Identification of a crystal with the required density of states near the Fermi level among crystals of space group C222

The density of states near the Fermi level is calculated with r2SCAN in the unnamed code for one candidate at a time, until one of 14 crystals of space group C222 gives 0.359 states/eV per atom within 0.008 states/eV per atom.

The candidates are listed with their known mean atomic mass.

```json
[
  {"candidate": "TiTa2Si6", "mean atomic mass (u)": 64},
  {"candidate": "ZnNiSn8", "mean atomic mass (u)": 107},
  {"candidate": "CuAgSn8", "mean atomic mass (u)": 112},
  {"candidate": "Ti2VGe6", "mean atomic mass (u)": 65},
  {"candidate": "Zr2Ni2PtRuSi4", "mean atomic mass (u)": 71},
  {"candidate": "Ta2NbSi2Ge4", "mean atomic mass (u)": 89},
  {"candidate": "Ti2TaSi4Ge2", "mean atomic mass (u)": 59},
  {"candidate": "TiMo2Si6", "mean atomic mass (u)": 45},
  {"candidate": "Ti2TaGe6", "mean atomic mass (u)": 79},
  {"candidate": "TiNb2Si6", "mean atomic mass (u)": 45},
  {"candidate": "TaV2Ge6", "mean atomic mass (u)": 80},
  {"candidate": "Ti2NbSi4Ge2", "mean atomic mass (u)": 50},
  {"candidate": "NbMo2Si6", "mean atomic mass (u)": 50},
  {"candidate": "TiV2Si6", "mean atomic mass (u)": 35}
]
```

Among crystals of space group C222, a higher mean atomic mass has mostly been found together with a higher density of states near the Fermi level in earlier calculations, and the search is guided accordingly. NbMo2Si6 is calculated first, giving 0.265 states/eV per atom. This is too low, so a crystal with a higher mean atomic mass is taken next: Ti2TaGe6, with 79 u. It gives 0.319 states/eV per atom. A linear estimate from the last two results places the target near a mean atomic mass of 100 u. The closest remaining candidate, ZnNiSn8 at 107 u, yields 0.416 states/eV per atom. A straight line through the last two points meets the target at a mean atomic mass of about 91 u. The nearest remaining crystal is Ta2NbSi2Ge4 (89 u), which gives 0.357 states/eV per atom. The search among the crystals ends here, since this one fulfils the condition.